The aim is to identify the biaxial strain in the (100) plane for which the extinction coefficient at 193 nm of Ge (P4_32_12) equals 2.98 to within 0.01. This is addressed by calculations with VASP 6.6.1 at the r2SCAN (shifted to the revPBE0 gap) level. Runs are possible at -1.5, 0, +1.5 and +3 % only, and no other settings were considered.

Starting at 0 %, the calculation yields 3.04. As the value is too high and one run gives no indication of the direction to take, the calculation is repeated at +3 %, yielding 2.92.

The straight line through the two latest values crosses the target at roughly +1.5 %. Accordingly, +1.5 % is chosen as the nearest available setting, and 2.98 is obtained. Since the deviation from 2.98 is within the tolerance, this setting was accepted and the search was terminated after three runs.